At which biaxial strain in the (001) plane does the band gap of Ba2ZnTeO6 (Fm-3m) reach 2.464 eV, within 0.010 eV? This is answered here by calculations with HSE06@PBE in GPAW 26.7.0. Before these calculations, the structures had been relaxed with another method, PBEsol. Calculations are available only at the following settings: -2, -1, 0, +1 and +2 %.

Run one is made at +2 %. It gives 2.269 eV.

Run one used an extreme setting and fell short of the target. With only one direction left to try, 0 % came next and gave 2.373 eV.

The last two results, joined by a straight line, reach the target at about −1.7 %. Taking the nearest available setting, −2 %, gives 2.461 eV.

This is within the tolerance, so the search ends here.